The question is which pressure brings the mean nearest-neighbour distance of C (diamond) to 1.5269 Å, within 0.0007 Å. Calculations with PET-OMAD-S in UPET 0.3.1 answer it. Runs are possible only at 0, 3, 6, 9 and 12 GPa.

First setting: 3 GPa. Result: 1.5355 Å. So far the result is too high. Since pressure usually brings the atoms closer together, the next setting is 6 GPa. It gave 1.5320 Å. A straight line through the last two runs reaches the target near 10.4 GPa. The nearest available setting is 9 GPa. It gives 1.5287 Å. Fitting a straight line to the last two points puts the target at about 10.6 GPa. The run at 12 GPa, the nearest option, gives 1.5254 Å. The search ends without a match. The target of 1.5269 Å lies between the results for 9 GPa and 12 GPa. Both results fall outside the tolerance. 12 GPa comes closest, with 1.5254 Å. Linear interpolation puts the target at about 10.6 GPa.

Run log, in order of execution:

| pressure (GPa) | mean nearest-neighbour distance (Å) |
|---|---|
| 3 | 1.5355 |
| 6 | 1.5320 |
| 9 | 1.5287 |
| 12 | 1.5254 |